One at a time, 13 crystals of space group F-43m are calculated with optB88-vdW in SIESTA 5.4.2 until one has a Fermi velocity of 8.05 ×10⁵ m/s, within 0.10 ×10⁵ m/s.

Earlier calculations supply the following values of mean nearest-neighbour distance:

| candidate | mean nearest-neighbour distance (Å) |
|---|---|
| LiMgPdSn | 2.8302 |
| MgCuPdSn | 2.8012 |
| Li2GaRh | 2.6044 |
| AgAu2Pd | 2.8230 |
| Li2GaAu | 2.7058 |
| LiMgAgSn | 2.9261 |
| Li2GaPd | 2.6518 |
| LiMgAuSn | 2.9091 |
| NiAgAu2 | 2.7572 |
| Li2GaIr | 2.6053 |
| Li2AuSn | 2.8438 |
| MgAgPdSn | 2.8861 |
| Li2GaPt | 2.6381 |

For crystals of space group F-43m, earlier results link a larger mean nearest-neighbour distance to a higher Fermi velocity in most cases, which guides the choice of candidate.

1. The first candidate is MgAgPdSn, with a Fermi velocity of 10.21 ×10⁵ m/s.
2. This is above the target. A candidate with a smaller mean nearest-neighbour distance should help, and Li2GaAu has one, at 2.7058 Å. Its result is 10.21 ×10⁵ m/s.
3. This is more than the target, which points toward a smaller mean nearest-neighbour distance. Li2GaRh, with 2.6044 Å, gives 7.55 ×10⁵ m/s.
4. By a straight line through the last two points, the target lies at a mean nearest-neighbour distance near 2.6235 Å. The closest candidate left, Li2GaPt at 2.6381 Å, yields 8.45 ×10⁵ m/s.
5. A straight line through the last two results puts the target at a mean nearest-neighbour distance of about 2.6231 Å. Of the crystals left, Li2GaIr comes nearest (2.6053 Å), and it gives 8.07 ×10⁵ m/s.

The search therefore ends here with the crystal sought.